The question is at which strain along [0001] under uniaxial stress the volume per atom of Cd3Te2Se (P3m1) reaches 32.92 Å³, within 0.02 Å³. Calculations with PET-MAD-S 1.6 in UPET 0.3.1 answer it. The set of accessible settings is limited to -3.6, -2.4, -1.2 and 0 %.

At 0 %, the first run gives 33.06 Å³. The last result was too high. It follows from physics that stretching a crystal usually gives it more volume. The search accordingly proceeds to -2.4 %. The run gives 32.78 Å³. A linear estimate from the last two runs gives about -1.2 %. The closest setting available is -1.2 %. The run there gives 32.92 Å³. The condition is fulfilled. No further runs are needed.